# Ta2CN (P3m1): adjusting biaxial strain in the (0001) plane to reach a target density

This search concerns Ta2CN (P3m1): which biaxial strain in the (0001) plane gives a density of 12.380 g/cm³, within 0.030 g/cm³? Each run is an r2SCAN+D3(BJ)-ATM calculation in the unnamed plane-wave code. We can only run the calculations at -3, -2, -1 and 0 %.

The search opens with a run at 0 %, which gives 12.022 g/cm³. So far the result is too low. We know that stretching a crystal usually lowers its density, so the next run uses -1 %. It gives 12.154 g/cm³. A linear estimate based on the last two runs gives -2.7 %. Next is -3 %, the closest available setting, with a result of 12.451 g/cm³. With -3 % and -1 % on either side of the target, we try -2 % in between and get 12.296 g/cm³. The search stops here. The results for -3 % and -2 %, adjacent settings, enclose the target of 12.380 g/cm³, but neither is close enough. We record -3 %, with 12.451 g/cm³, as the closest, and estimate by linear interpolation that the target would be reached at about -2.5 %.